A search by electron affinity among films that contain oxygen

Question: which of 10 films that contain oxygen has an electron affinity of 4.479 eV, within 0.100 eV? The electron affinity is calculated with SCAN in VASP, one candidate at a time. Structures: relaxed first with PBE, a separate method. The table lists the band gap of each candidate. The values come from earlier calculations.

```
candidate       crystal structure                    film  band gap (eV)
In2O3(10-11)                 R-3c                   9.2 Å           1.24
SnO2(0001)                 P3_221                   6.4 Å           1.72
Si2Ge3O10(001)                  –  7 Å, Si at the surface           0.98
Si4SeO7(010)                    –  9 Å, Se at the surface           1.03
TiO2(001)                    Pbcn                   4.9 Å           2.87
Si5Se2O8(001)                   –  9 Å, Se at the surface           2.79
Ga2Ge2O7(001)                C2/c                   9.3 Å           3.21
SiO2(110)                  C222_1                   4.4 Å           6.09
SiGeO4(001)                P2_1/c                   7.1 Å           3.57
HfO2(100)                P4_2/mnm                  12.1 Å           4.32
```

Earlier data on films that contain oxygen help here. Those with a larger band gap tend to have a smaller electron affinity. So the band gap points to the next candidate. The first candidate is HfO2(100). Its electron affinity comes out at 3.790 eV. The result is below the target. So the next pick is SiGeO4(001), with a smaller band gap of 3.57 eV. It gives 4.028 eV. A straight line through the last two results puts the target at a band gap of about 2.15 eV. Of the candidates left, SnO2(0001) comes nearest, at 1.72 eV. It gives 6.679 eV. By a linear estimate the target lies at a band gap near 3.26 eV. Among those left, Ga2Ge2O7(001) is closest (3.21 eV). Its result: 4.541 eV. This crystal matches the target 4.479 eV. The search stops after four runs.